At which share of C replaced by Ge does the lattice parameter b of Si2C (Pm) come to 3.565 Å, within 0.030 Å? To answer this, PET-MAD-S 1.6 calculations are run in UPET at several settings. Calculations are possible at 0, 25, 50 and 75 %. Settings in between these values are not covered.

A first run is made at 50 %. It gives 3.347 Å. This is below the target, and a single run does not show which way to move, so a second run is made at 75 %. It gives 3.556 Å. This result is within the tolerance, so the search ends here.